We want the maximum zone-centre phonon frequency without LO shift of SrTiO3 (I4/mcm) to equal 829 cm⁻¹, within 2 cm⁻¹. The setting we vary is the biaxial strain in the (001) plane. Each run is a PBEsol calculation in VASP. Keep in mind that only a few settings are available. They are -3, -2, -1 and 0 %.

First we try -3 %. We obtain 853 cm⁻¹. The first run sat at one end of the range of settings, and its result came out too high. That leaves settings on one side only. The next run, at -2 %, gives 840 cm⁻¹. Let us use a straight line through the last two results. It suggests about -1.2 %. The closest setting we can run is -1 %. The result there is 829 cm⁻¹. This is within the tolerance. So the search stops here.